Screening crystals that contain cobalt for a given Debye temperature

The question here is which of 11 crystals that contain cobalt has a Debye temperature of 366 K, within 10 K. The Debye temperature was calculated with LDA in SIESTA 5.4.2, for one candidate at a time. For each candidate, the mean nearest-neighbour distance is already known from earlier calculations, as listed below.

```
candidate,mean nearest-neighbour distance (Å)
Co2IrSn3 (Cmmm),2.6099
LiCoIrSi (F-43m),2.4106
Hf4CoIr3Sb4 (P-43m),2.6259
Al2Co (antifluorite),2.4070
Al2Co (P4/mmm),2.4028
CoGe (P2_13),2.3503
TaCo6W (P-6m2),2.4359
Al3Co2 (P-3m1),2.3804
LiSc2Co (Heusler),2.7044
LiCo2Si (Heusler),2.3189
KCoF3 (cubic perovskite),2.1431
```

For crystals that contain cobalt, earlier results indicate that the Debye temperature is mostly lower where the mean nearest-neighbour distance is larger. The choice of candidates follows this trend. Starting with Al2Co (antifluorite), we obtain a Debye temperature of 489 K. Since the result is too high, we moved to a larger mean nearest-neighbour distance and calculated Co2IrSn3 (2.6099 Å), obtaining 362 K. This crystal satisfies the target of 366 K, which ends the search.